Which of 15 point defects in crystals that contain scandium has a defect formation energy of 4.8 eV, within 0.3 eV? The defect formation energy is calculated for one candidate at a time with PET-OMat-S in UPET. For each candidate, the outward shift of the neighbours is already known from previous calculations and is listed below.

\begin{tabular}{lrrr}
\hline
candidate & crystal structure & defect & mean outward shift of neighbours (Å) \\
\hline
Sc5Al3N8 & Cmm2 & Sc-on-Al antisite (site 1 of 2), cell of 32 atoms & 0.071 \\
MgSc2S4 & spinel & Sc vacancy, cell of 27 atoms & 0.254 \\
ScGaN2 & R-3m & Ga vacancy, cell of 27 atoms & 0.143 \\
Y3Sc2Al3O12 & Ia-3d & Y-on-Sc antisite, cell of 80 atoms & 0.106 \\
ScInN2 & P4/mmm & Sc vacancy, cell of 31 atoms & 0.152 \\
ScN & I4/mmm & N vacancy, +1.6\% biaxial strain in the (001) plane, cell of 31 atoms & 0.082 \\
ScCu2N2Cl & P-6m2 & Cl vacancy, cell of 23 atoms & 0.152 \\
Sc2InN3 & P-3m1 & In vacancy, cell of 47 atoms & 0.091 \\
ScBiSb2Te6 & – & Te vacancy (site 2 of 6), sheet, cell of 19 atoms & -0.113 \\
YSc4N5 & R-3m & N vacancy (site 3 of 3), cell of 29 atoms & 0.115 \\
Sc2GaN3 & P3m1 & Sc vacancy (site 2 of 4), cell of 35 atoms & 0.318 \\
ScZrCu2 & P4/mmm & Sc-on-Cu antisite, cell of 32 atoms & 0.013 \\
Sc3AlIn2N6 & P3m1 & In vacancy (site 2 of 2), cell of 35 atoms & 0.203 \\
Sc2AlN3 & I4/mmm & N vacancy (next to 4 Al and 2 Sc), cell of 29 atoms & 0.097 \\
ScAsSe & I4/mmm & As vacancy, cell of 29 atoms & -0.096 \\
\hline
\end{tabular}

Among point defects in crystals that contain scandium, a larger outward shift of the neighbours has mostly gone with a higher defect formation energy in earlier results. This trend guides the choice of candidates. For the first candidate, the In vacancy in Sc3AlIn2N6, the calculation gives 6.1 eV. Since the value is too high, a candidate with a smaller outward shift of the neighbours is chosen next. This is the Sc vacancy in ScInN2, whose outward shift of the neighbours is 0.152 Å, and its result is 8.2 eV. The result for the Sc vacancy in ScInN2 moved away from the target, against the rule of thumb, so the outward shift of the neighbours is not all that decides the outcome. The search continues. Because the value is too high, the search turns to the Sc-on-Cu antisite in ScZrCu2, which has a smaller outward shift of the neighbours (0.013 Å). The calculation gives 1.3 eV. By a straight line through the two latest results, the target lies near an outward shift of the neighbours of 0.084 Å. So next is the N vacancy in ScN, at 0.082 Å: 3.4 eV. From the last two points, a straight line predicts an outward shift of the neighbours of roughly 0.128 Å. The nearest remaining crystal is the N vacancy in YSc4N5, with 0.115 Å. It yields 3.2 eV. The value for the N vacancy in YSc4N5 went in the wrong direction, despite what the outward shift of the neighbours suggested. The outward shift of the neighbours alone does not fix the result, so the search carries on. Since the value is too low, a candidate with a larger outward shift of the neighbours is chosen next. This is the Ga vacancy in ScGaN2, whose outward shift of the neighbours is 0.143 Å, and its result is 5.0 eV. That meets the target of 4.8 eV within the tolerance, and the search stops after six runs.